### Screening crystals that contain phosphorus by Fermi velocity

Here 8 crystals that contain phosphorus are searched for a Fermi velocity of 2.21 ×10⁵ m/s, within 0.20 ×10⁵ m/s, with one candidate at a time calculated by WC in SIESTA. Before these calculations, the structures were relaxed with another method, PBEsol. Listed below is the mean atomic mass of every candidate, which is known in advance.

| candidate | structure | mean atomic mass (u) |
|---|---|---|
| FeMoBiP | P3m1 | 97.9 |
| AlWPC | P3m1 | 63.5 |
| FeMoAsP | P3m1 | 64.4 |
| FeMoSbP | P3m1 | 76.1 |
| TiWPC | R3m | 68.7 |
| VMnAsP | P3m1 | 52.9 |
| SiGeP2 | Cm | 40.7 |
| NiP | Cmcm | 44.8 |

Among crystals that contain phosphorus, a higher mean atomic mass has mostly gone with a lower Fermi velocity in earlier results, and this guides the search.

The search starts with AlWPC, which gives 5.84 ×10⁵ m/s. Next, because the value is too high, comes TiWPC, whose mean atomic mass of 68.7 u is higher. Its result is 3.91 ×10⁵ m/s. On a straight line through the two latest results, the target lies near a mean atomic mass of 73.3 u. Among the remaining candidates, FeMoSbP (76.1 u) is closest and yields 2.39 ×10⁵ m/s. Since this is within the tolerance of the target value, this crystal is the one that was looked for, found after three runs.